The task is to find which of 15 crystals of space group Pmm2 has an effective electron mass of 0.62 mₑ, to within 0.02 mₑ. The effective electron mass is calculated for one candidate at a time with PBEsol in GPAW 26.7.0.

Values of band gap from earlier calculations are available for all candidates and are given here.

```
candidate	band gap (eV)
Hf3SnO8	2.768
RbYSeO	0.747
ZrTiGe2O6	1.459
MgZnHg2Te4	0.303
Zn3HgTe2Se2	0.306
Si3SnC4	0.835
Mg2Cd2Te2SeS	1.137
HfSi2GeO8	2.776
Al2In4As3P3	0.655
CaMgAsI	1.022
Si4Ge3Sn	0.311
BaSr3Sn4O12	1.643
BaCaHf2O6	3.692
ZrPbBi2O6	0.798
Mg2Zn2SeS3	2.093
```

Among crystals of space group Pmm2, a larger band gap has generally gone with a larger effective electron mass in earlier results, and the search is steered accordingly.

We began with Zn3HgTe2Se2, which gives 0.04 mₑ. The value falls short of the target. We therefore moved to BaCaHf2O6, whose band gap is larger at 3.692 eV, and obtained 0.63 mₑ. The search is complete after two runs: BaCaHf2O6, with a value of 0.63 mₑ.